To determine the biaxial strain in the (0001) plane that gives Mg (hcp) a volume per atom of 23.39 Å³ (within 0.03 Å³), I performed calculations with PBE in SIESTA. The available data are limited to the settings 0, +0.5, +1 and +1.5 %.

The run at 0 %, with which I began, gives 22.86 Å³.

The search has so far produced a value that is too low. As stretching a crystal usually gives it more volume, the setting to try next is +1 %. Its result is 23.21 Å³.

The straight line through the previous two results meets the target near +1.51 %. I chose +1.5 % as the closest setting and obtained 23.40 Å³.

The result falls within the tolerance, and three runs were enough to reach it.